Question: which of 8 crystals that contain tellurium has a Fermi velocity of 6.24 ×10⁵ m/s, within 0.07 ×10⁵ m/s? Fermi velocity was calculated one candidate at a time with PBE in GPAW. The input structures are r2SCAN-relaxed.

Known beforehand for each candidate is its mean atomic mass:

```
candidate         mean atomic mass (u)
LaTe (rock salt)                   133
ZnPbTe2 (R-3m)                     132
Cd2TeS (R-3m)                       96
HgZnTe2 (R-3m)                     130
NaBiTe2 (P4/mmm)                   122
ZnCdTe2 (R-3m)                     108
MgZnTe2 (R-3m)                      86
HgCdTe2 (P4/mmm)                   142
```

The choice is guided by earlier results for crystals that contain tellurium, where a higher mean atomic mass mostly came with a higher Fermi velocity.

1. I started with LaTe. Result: 6.08 ×10⁵ m/s.
2. That is below target. Next is HgCdTe2, with a higher mean atomic mass of 142 u. Result: 6.26 ×10⁵ m/s.

This crystal meets the target within the tolerance. Total: two runs.